For C (diamond), find the pressure that gives a change in volume per atom of -1.28 %, within 0.09 %. Method r2SCAN, program VASP 6.6.1. Settings other than 3, 6, 9 and 12 GPa cannot be run.

Start at 9 GPa, giving -1.91 %.

Too low, and the direction is not yet known, so a second run at 6 GPa: -1.29 %. This is within tolerance, and the search ends after two runs.